A Young's modulus target and a screen of crystals that contain arsenic

The question is which of 10 crystals that contain arsenic has a Young's modulus of 115.91 GPa, within 2.00 GPa. The Young's modulus is calculated with r2SCAN+D3(BJ) in GPAW, one candidate at a time.

Earlier calculations give the volume per atom of every candidate, listed below.

```
candidate         volume per atom (Å³)
Al3BAs2P2 (P3m1)                19.280
AsI3 (R-3)                      38.282
Al3As2P (P3m1)                  21.846
AlBAs2 (R3m)                    18.093
AsP (R3m)                       18.768
AlAs (wurtzite)                 22.648
AlIn3As4 (Pmm2)                 26.508
AlGaSbAs (Pmm2)                 25.520
Li3As (Fm-3m)                   13.848
AlGaInAs3 (P3m1)                24.347
```

To pick the next candidate, it helps that earlier results for crystals that contain arsenic show the Young's modulus mostly falling as the volume per atom rises: a larger volume per atom tends to mean a lower Young's modulus. The first candidate is AlIn3As4, and its Young's modulus comes out as 84.30 GPa. Too low. Moving to a smaller volume per atom, the next candidate is Al3As2P at 21.846 Å³, giving 118.87 GPa. Based on a straight line through the previous two results, a volume per atom of about 22.245 Å³ should do it. That makes AlAs (22.648 Å³) the best choice left, and it gives 110.49 GPa. After three runs, I have to report no hit. The guiding rule, together with what the runs gave, puts the volume per atom of the wanted crystal between 21.846 Å³ and 22.648 Å³, with 115.91 GPa as the aim. No candidate left untried falls there. Nearest was Al3As2P, with 118.87 GPa.